## Tuning the in-plane stress of Re (hcp) through the biaxial strain in the (0001) plane

This section searches for the biaxial strain in the (0001) plane at which Re (hcp) has an in-plane stress of -18.204 GPa, within 2.000 GPa. The runs use EAM in LAMMPS. The data set covers -2.4, -1.2, +1.2 and +2.4 % and no intermediate settings.

First, at +2.4 %: 16.792 GPa. So far the result is too high, and more stretching needs more tensile stress. This points to +1.2 % as the next setting. It gives 8.695 GPa. The last two runs, joined by a straight line, point to about -2.8 %. The nearest setting available is -2.4 %, and it gives -19.404 GPa. That result is close enough to -18.204 GPa, and the search stops after three runs.